The target is a density of 4.35 g/cm³ for Cd2SiSnP4 (I-4), with a tolerance of 0.01 g/cm³. The setting varied is the biaxial strain in the (110) plane. Each run uses PBEsol in VASP. Only the settings -2.4, -1.2, 0, +1.2 and +2.4 % were available for the runs.

At 0 %, the calculation yields 4.48 g/cm³. The value obtained so far is too high. Since stretching a crystal usually lowers its density, the search moves to +2.4 %. This run gives 4.35 g/cm³. This value meets the target of 4.35 g/cm³ within the tolerance. The search is complete.